# Crystals that contain nitrogen screened for a target band gap

The question addressed here is which of 10 crystals that contain nitrogen reaches a band gap of 1.5 eV, with a tolerance of 0.1 eV. It is answered by calculating the band gap with PBEsol0 in the unnamed code, candidate by candidate. Relaxation of the crystal structures had been carried out beforehand with r2SCAN. The following table lists the candidates together with their mean atomic mass, which is already known.

```
candidate         mean atomic mass (u)
YScIn2N4 (R-3m)                  52.44
TaN (I4_1md)                     97.48
GaInN2 (Pmn2_1)                  53.14
ScAlGa4N6 (Cm)                   36.24
Sc2GaN3 (P-3m1)                  33.61
YSc2In2N5 (Imm2)                 47.85
YGaBN3 (P3m1)                    35.24
ScGaBN3 (P3m1)                   27.92
AlGaBN3 (P3m1)                   24.92
GaInBN3 (P3m1)                   39.56
```

In earlier results for crystals that contain nitrogen, those with a higher mean atomic mass have, for the most part, a smaller band gap. The selection of candidates takes this into account.

For the first candidate, YGaBN3, the calculation yields 3.2 eV. That is too high, so the next candidate has a higher mean atomic mass: GaInN2, at 53.14 u. It gives 2.0 eV. Too high, so TaN is tried next, with a higher mean atomic mass of 97.48 u. Its result is 1.5 eV. This lies within the tolerance around the target of 1.5 eV, so this crystal is the one sought. The search required three runs.